### Finding the biaxial strain in the (110) plane that gives AlRu (CsCl type) the wanted strain normal to the plane

Which biaxial strain in the (110) plane gives AlRu (CsCl type) a strain normal to the plane of -1.09 %, within 0.10 %? Calculations with LDA in VASP settle this. The workflow accepts only -1.5, -0.75, +0.75 and +1.5 % as settings, so the answer has to come from this list.

Starting at -0.75 %, we obtain 0.55 %.

So far the result is too high. We know that a crystal that is stretched in a plane usually gets thinner across it, so the next run uses +0.75 % and gives -0.53 %.

Fitting a straight line to the last two runs puts the target near +1.53 %. We take +1.5 %, the closest setting, which yields -1.06 %.

The result falls within the tolerance, and we stop after three runs.